For LiAsO3 (R-3), the goal is a minimum direct gap of 3.640 eV within 0.040 eV, and PBEsol+D3(BJ) calculations in Quantum ESPRESSO 7.5 are used to find the biaxial strain in the (0001) plane that achieves it. Before these calculations, the structures had been relaxed with PBEsol. Because the runs could be performed only at -1.6, -0.8, 0, +0.8 and +1.6 %, the search for the wanted value is restricted to these settings.

The first run, at 0 %, gives 3.857 eV. The result lies above the target, and with only one run the direction is unknown, so a second run follows at -1.6 %, giving 4.207 eV. Following a linear estimate of about +0.99 % from the last two runs, we take the closest available setting, +0.8 %, which gives 3.661 eV. The value is therefore acceptable, and the search concludes after three runs in total.